Which of 10 crystals that contain magnesium has a formation energy of -1.912 eV/atom, within 0.080 eV/atom? The formation energy is calculated with r2SCAN+D3(BJ)-ATM in the unnamed code, one candidate at a time.

The following table gives the known mean atomic mass of every candidate.

```
candidate    structure  mean atomic mass (u)
MgZnTe2         Pmc2_1                    86
MgZn3SiSnO8        R3m                    35
Mg2Cd2HgTe5         C2                   111
MgZnO2            R-3m                    30
MgAg2GeSe4         I-4                    79
NaMgBO3           C2/c                    18
MgGeBi2          I-42d                   129
Li2MgZrO4        I-4m2                    24
SrMgO2          P4/mmm                    36
Mg3Zn5Te8           Cm                    89
```

The choice is guided by a trend seen in earlier results for crystals that contain magnesium: where the mean atomic mass is higher, the formation energy is mostly higher. The search begins with MgGeBi2, and the result is 0.061 eV/atom. This is too high, so a crystal with a lower mean atomic mass is taken next: SrMgO2, with 36 u. It gives -2.630 eV/atom. The result is below the target. The next candidate should have a higher mean atomic mass, and MgAg2GeSe4 (mean atomic mass 79 u) gives -0.535 eV/atom. In all, three runs were made, with -1.912 eV/atom as the aim. The results and the guiding rule narrow the mean atomic mass of the wanted crystal to the range from 36 u to 79 u. No candidate still untried lies in this range, so the search closes without a match. The best result was SrMgO2's, at -2.630 eV/atom.